### Screening crystals that contain sodium for a chosen band gap

Here is a search problem. Which of these 10 crystals that contain sodium has a band gap of 3.75 eV to within 0.10 eV? We answer it with the unnamed code at the r2SCAN+rVV10 level, one candidate after another. The structures used here were relaxed beforehand with r2SCAN.

The table below gives the mean atomic mass of each candidate, which is known beforehand.

\begin{tabular}{lrr}
\hline
candidate & structure & mean atomic mass (u) \\
\hline
NaMnPO4 & Pnma & 25 \\
Na3CrI6 & P-31c & 88 \\
Na3CrF6 & P-31c & 23 \\
NaCo4Sb12 & Im-3 & 101 \\
NaNi4Sb12 & Im-3 & 101 \\
NaFe4Sb12 & Im-3 & 100 \\
Na4CuPdF8 & P-1 & 30 \\
Na3CrCl6 & P-31c & 33 \\
NaSb & P2\_1/c & 72 \\
Na3CrBr6 & P-31c & 60 \\
\hline
\end{tabular}

This trend holds for crystals that contain sodium in earlier results: a higher mean atomic mass mostly comes with a smaller band gap. It helps us decide which candidate to try. Starting with Na4CuPdF8, we get 1.17 eV. Being below the target, the result points to a lower mean atomic mass. For Na3CrF6 (mean atomic mass 23 u), the calculation gave 3.76 eV. So this crystal is the one we were looking for.